Determination of the biaxial strain in the (11-20) plane that gave GaInAs2 (P3m1) the wanted density

The objective was a density of 4.99 g/cm³ (tolerance 0.02 g/cm³) for GaInAs2 (P3m1), adjusted through the biaxial strain in the (11-20) plane. Runs were done in GPAW 26.7.0 with PBE. Runs were possible only at -1.5, 0, +1.5 and +3 %.

The starting point was +1.5 %. The result was 5.10 g/cm³.

The last result was too high. The next setting, +3 %, was chosen on the side indicated by the fact that stretching a crystal usually lowers its density. It gave 4.99 g/cm³.

The result met the target of 4.99 g/cm³ within the tolerance, so no further runs were made.